For CaZn2Cu3 (Cmmm), we are looking for the strain along [100] under uniaxial stress that gives a volume per atom of 15.25 Å³ within 0.02 Å³. Each run is a PBEsol calculation in VASP 6.6.1. The available settings are -3, -1.5, 0, +1.5 and +3 %, and nothing in between can be run.

We started at 0 % and got 15.40 Å³.

So far the result is too high. Since stretching a crystal usually gives it more volume, we moved to -1.5 % next, and that gave 15.29 Å³.

Since the last step was in the right direction but too short, we pushed on to -3 %, which gives 15.19 Å³.

Between the neighbouring settings -3 % and -1.5 % lies the target of 15.25 Å³, and neither result lands within the tolerance. The nearest is -1.5 % at 15.29 Å³. For reference, a straight line through both results hits 15.25 Å³ at about -2.1 %.

All runs from this round are collected below, oldest first.

| strain (%) | volume per atom (Å³) |
|---|---|
| 0 | 15.40 |
| -1.5 | 15.29 |
| -3 | 15.19 |